Here we go through 13 crystals of two elements, calculating the minimum direct gap of one at a time with PBE in GPAW, until one reaches 8.56 eV within 0.10 eV. All calculations start from structures relaxed with r2SCAN. Each candidate's mean atomic mass is available in advance, as listed below.

```
candidate     structure  mean atomic mass (u)
Ru2Ge3            P-4c2                    84
Ga2Se3             Pnma                    75
GeO2             C222_1                    35
ScN         zinc blende                    29
K2S        antifluorite                    37
AlSb           wurtzite                    74
CdS         zinc blende                    72
TaN              I4_1md                    97
CuBr           wurtzite                    72
BeF2             P3_121                    16
Nb2O5              Pmmn                    38
MgTe           wurtzite                    76
CsI3               Pnma                   128
```

Earlier work on crystals of two elements shows that their minimum direct gaps mostly fall as their mean atomic masses grow, so the mean atomic mass of a candidate is a fair guide to its minimum direct gap.

1. For CdS, the first candidate, the minimum direct gap is 1.07 eV.
2. That falls short. A crystal with a lower mean atomic mass is next, namely BeF2 at 16 u, giving 8.63 eV.

This crystal meets the target of 8.56 eV, so the search stops after two runs.